The search covers 14 crystals of space group R-3m and seeks a Debye temperature of 140 K, within 20 K, using PET-OMat-S in UPET 0.3.1 for one candidate after another. For each candidate, the mean nearest-neighbour distance is already known from earlier calculations:

| candidate | mean nearest-neighbour distance (Å) |
|---|---|
| CuPTe2 | 2.7879 |
| LaCu2Si | 2.5900 |
| Li5BrCl4 | 2.6006 |
| Li5Zr2 | 2.7195 |
| FeNi2Pt | 2.5183 |
| Zr2FePd3 | 2.7068 |
| SrCa | 4.0883 |
| Sr2Pd3Pt | 2.9510 |
| Ca2PCl | 2.8917 |
| Hf3TaC4 | 2.2874 |
| ZrSi3Ge2N8 | 1.9170 |
| Zr2Nb2WC5 | 2.2566 |
| YPt3B | 2.3300 |
| Cu2SbBr | 2.7051 |

For crystals of space group R-3m, earlier results link a larger mean nearest-neighbour distance to a lower Debye temperature in most cases. The choice of the next candidate follows this trend.

The search starts with Sr2Pd3Pt, whose Debye temperature comes out at 236 K. The value is too high, so SrCa, with a larger mean nearest-neighbour distance of 4.0883 Å, comes next and gives 152 K. The crystal therefore fits the target, which ends the search.